**Biaxial strain in the (001) plane as a handle on the strain normal to the plane of Sc3Co2Ge3 (Cmcm)**

The question is at which biaxial strain in the (001) plane the strain normal to the plane of Sc3Co2Ge3 (Cmcm) reaches 1.90 %, within 0.20 %. I answered it with r2SCAN calculations in VASP 6.6.1. Keep in mind that runs are only possible at -2, -1, +1 and +2 %, so the answer has to be one of those settings.

The first run, at +2 %, gives −1.52 %. The current value is too low, and a crystal that is stretched in a plane usually gets thinner across it. That makes −1 % the sensible next step. It gave 0.85 %. A straight line through the last two runs hits the target at about −2.3 %. The nearest setting available is −2 %, which gives 1.77 %. This one is inside the tolerance, which ends the search.